The question addressed here is which of 17 crystals that contain sulfur has a Debye temperature of 433 K, within 8 K. The Debye temperature is calculated for one candidate at a time with SevenNet-l3i5 in SevenNet 0.13.0. The mean atomic mass of each candidate is already known and is listed in the following table.

```
candidate    structure  mean atomic mass (u)
ZrGe2S2O4           P1                 40.51
CdHg4S5           Imm2                107.51
HfCu2HgS4        I-42m                 79.30
Zr2TeS3           R-3m                 67.70
SnPbSO2         P4/mmm                 77.99
CaHfSO2         P4/mmm                 56.53
Mg4MnS5           P3m1                 31.25
NaMn2InS4        I-42m                 46.99
MnCrS2          P4/mmm                 42.76
Mg5Te4S            R3m                 66.40
Zn2Cd2SeS3        P3m1                 66.34
ZnCd5SeS5           P2                 72.23
Sr2PtSO6          C2/m                 49.84
Li2TaNbS6          R-3                 48.01
AlGa3TeSeS2         P1                 63.36
Mg6Te4SeS           P3                 63.94
Cd4TeSeS2           Cm                 90.04
```

Earlier results for crystals that contain sulfur show that those with a higher mean atomic mass mostly have a lower Debye temperature, and this tendency guides the choice of candidates.

The search begins with SnPbSO2, for which the calculation gives 330 K. The value lies below the target. The next candidate is therefore CaHfSO2, with a lower mean atomic mass of 56.53 u, and its calculation yields 437 K. The value lies within the tolerance of the target, and the crystal sought has been identified after two runs.